### Sn3SeS5 (P3m1): transverse strain against strain along [0001] under uniaxial stress

At which strain along [0001] under uniaxial stress does the transverse strain of Sn3SeS5 (P3m1) reach −0.12 %, within 0.03 %? Calculations with SevenNet-l3i5+D3(BJ) in SevenNet answer this. Runs are possible only at -3, -1.5, +1.5 and +3 %.

At −1.5 %, the first run gives 0.17 %. At this point the value is too high. The next setting follows from a known fact: a crystal that is stretched in one direction usually shrinks across it. So we take +3 %. This gives −0.20 %. The last two runs give a straight line. It reaches the target at about +2.0 %. We run at +1.5 %, the nearest setting, and get −0.12 %. This meets the target −0.12 %. No further runs are needed.

The table gives every run from above, in the order of calculation.

| strain (%) | transverse strain (%) |
|---|---|
| −1.5 | 0.17 |
| 3 | −0.20 |
| 1.5 | −0.12 |